The question is which of 14 crystals that contain sulfur has a maximum zone-centre phonon frequency without LO shift of 313 cm⁻¹, within 10 cm⁻¹. The maximum zone-centre phonon frequency without LO shift is calculated with PET-MAD-S 1.6 in UPET, one candidate at a time. Based on earlier calculations, the candidates have the following mean nearest-neighbour distance:

```
candidate           mean nearest-neighbour distance (Å)
Ge2SeS (P4/nmm)                                   2.466
Li6WSnS8 (P-42m)                                  2.365
Hf4SeS7 (R3m)                                     2.559
PdS (NiAs type)                                   2.539
Zn3Hg3Se2S4 (P3m1)                                2.438
ZnCu2SnSe3S (Cm)                                  2.364
Hg5SeS4 (R3m)                                     2.581
SnPb2Se2S (P3m1)                                  3.012
Zn2PbSeS2 (P3m1)                                  2.455
Ag2HgGeS4 (I-4)                                   2.360
MgCdS2 (P4/mmm)                                   2.671
ZnS (wurtzite)                                    2.334
Pb2SeS (P2/m)                                     3.021
CaGeCS (Pmm2)                                     2.190
```

The choice is guided by a trend seen in earlier results for crystals that contain sulfur: a larger mean nearest-neighbour distance mostly goes with a lower maximum zone-centre phonon frequency without LO shift. First up is Li6WSnS8, which gives 476 cm⁻¹. Since the result is above the target, I picked MgCdS2, with a larger mean nearest-neighbour distance of 2.671 Å, and got 283 cm⁻¹. The last two results, joined by a straight line, reach the target at a mean nearest-neighbour distance of about 2.623 Å. So next is Hg5SeS4, with 2.581 Å, giving 271 cm⁻¹. Here Hg5SeS4 breaks the rule of thumb, moving away from the target, so more than mean nearest-neighbour distance matters. To bring the value up, Ge2SeS is next, as its mean nearest-neighbour distance is smaller (2.466 Å). The result is 281 cm⁻¹. With the last result too low, Zn3Hg3Se2S4 follows (mean nearest-neighbour distance 2.438 Å, which is smaller), and it gives 319 cm⁻¹. With that, the search is over, since this crystal meets the target within tolerance.